### The minimum direct gap of AlP (zinc blende) as a function of biaxial strain in the (001) plane

At what biaxial strain in the (001) plane would the minimum direct gap of AlP (zinc blende) reach 4.262 eV, within 0.020 eV? Calculations with G0W0@PBE in VASP were used to find out. The structures used here had first been relaxed with PBEsol. Only a fixed set of settings was available for the simulations: -1.2, 0, +1.2 and +2.4 %.

A first calculation at 0 % yielded 4.205 eV.

Too low, and with only one point the direction was unknown. A second run at -1.2 % gave 4.266 eV.

This result fell within the tolerance, so no further runs were needed. In all, the search took two runs.

Between the runs, the precise target of 4.262 eV corresponded to roughly -1.12 %.